Using VASP at the PBE level, we searched for the share of Re replaced by Ru giving Re (hcp) a mean nearest-neighbour distance of 2.750 Å, within 0.005 Å. We can carry out calculations at 0, 16.7, 66.7, 83.3 and 100 %, and at no other settings.

A first calculation at 66.7 % yields 2.675 Å.
Too low, but a single run gives no direction, so we added a run at 0 %. It gives 2.753 Å.
This is close enough to 2.750 Å, and the search ends after two runs.
Between the runs, an exact 2.750 Å corresponds to roughly 2.6 %.